We sought the biaxial strain in the (001) plane at which the mean nearest-neighbour distance of CsSnI2Br (P4/mmm) reaches 3.2521 Å, within 0.0020 Å, using PBEsol calculations in VASP 6.6.1. The calculations are limited to -1.5, -0.75, 0, +0.75 and +1.5 %.

We started at 0 % and obtained 3.2320 Å. So far the result is too low. It is known that stretching a crystal usually moves its atoms apart. The search therefore moves to +1.5 %. There the value is 3.2517 Å. This meets the tolerance. In total, the search required two runs.